# Searching crystals of space group P-4m2 for a given mean nearest-neighbour distance

Which of 11 crystals of space group P-4m2 has a mean nearest-neighbour distance of 2.4870 Å, within 0.0300 Å? Candidates are calculated one at a time, using r2SCAN+D3(BJ) in VASP. For every candidate, the mean atomic mass is already known:

\begin{tabular}{lr}
\hline
candidate & mean atomic mass (u) \\
\hline
Ga2SbAs & 84 \\
MgAu2F12 & 43 \\
Ga2AsP & 61 \\
AlBN2 & 16 \\
Al3GaSb2P2 & 57 \\
AlGa3Sb4 & 90 \\
AlBP2 & 25 \\
In2AsP & 84 \\
InAlSb2 & 96 \\
CdHgS2 & 94 \\
Al2AsP & 40 \\
\hline
\end{tabular}

Earlier results cover crystals of space group P-4m2. In these, the mean nearest-neighbour distance is mostly larger where the mean atomic mass is higher. The search uses this as a guide.

AlBP2 is calculated first. It gives 2.1103 Å.

This undershoots. The search turns to Ga2AsP, whose mean atomic mass is higher at 61 u. The result is 2.3835 Å.

The result falls short of the target. So the search moves to a higher mean atomic mass, picking Ga2SbAs (84 u). The result is 2.5167 Å.

This crystal meets the target of 2.4870 Å. The search stops.